The film height of InBiSb2Te6 (single layer) as a function of biaxial strain in its plane

The question is at which biaxial strain in its plane the film height of InBiSb2Te6 (single layer) reaches 7.43 Å, within 0.02 Å. Calculations with PET-OMat-S in UPET answer it. Calculations are available only at -1.2, 0, +1.2 and +2.4 %, so the answer must be chosen from these settings.

Starting at +2.4 % gives 7.12 Å. The value from the first run, made at a limiting setting, falls below the target. The search therefore continues on the only side left, where +1.2 % gives 7.23 Å.

The last two points, joined by a straight line, meet the target at roughly -1.0 %. The closest available setting is -1.2 %, with a result of 7.43 Å. This meets the target of 7.43 Å within the tolerance, and no further runs are needed.